# InSb (zinc blende) and its shortest interatomic distance: a scan of pressure

At which pressure does the shortest interatomic distance of InSb (zinc blende) come to 2.69 Å, within 0.01 Å? Calculations with r2SCAN, run in the unnamed code, are used to find out. Results can only be obtained for -2, -1, 0, 0.7, 1.5, 3, 5, 7.5, 10, 30 and 75 GPa.

A first run at 0 GPa yields 2.84 Å.

At this stage the result is too high. It is known that pressure usually brings the atoms closer together, so the search moved to 3 GPa, which gave 2.78 Å.

The last two runs, joined by a straight line, reach the target at approximately 7.50 GPa. The next run is therefore at 7.5 GPa, which gives 2.72 Å.

On a linear estimate from the two latest runs, the target lies near 9.75 GPa. The nearest setting is 10 GPa, giving 2.69 Å.

As this is within the tolerance around the target, the search ends.